This search sought the biaxial strain in the (001) plane giving Bi2SeO5 (Aem2) a band gap of 3.263 eV, within 0.005 eV. All runs used r2SCAN+rVV10 with the unnamed code. The calculations used structures relaxed beforehand with PBE+D3(BJ). Runs were possible only at -0.8, 0, +0.8 and +1.6 %.

The search started at 0 %, which gave 3.203 eV.
The value was below the target. With a single run the direction was unknown, so a second run followed at −0.8 %, giving 3.164 eV.
A linear estimate from the last two runs put the target near +1.23 %. The run at +1.6 %, the closest setting available, gave 3.262 eV.
This was within the tolerance, and the search for 3.263 eV ended after three runs.